At which pressure does the lattice parameter a of CdF2 (fluorite) reach 5.3511 Å, within 0.0080 Å? Calculations with WC in Quantum ESPRESSO answer this. The choice is limited to 0, 3, 6, 9 and 12 GPa, since runs are possible only there.

The first run, at 0 GPa, gives 5.3953 Å.

The value so far is too high. Since pressure usually shortens the lattice parameters, the next setting is 3 GPa, which gives 5.3488 Å.

That is close enough to 5.3511 Å. The search needed two runs in all.

By interpolation, the value 5.3511 Å itself lies at about 2.85 GPa.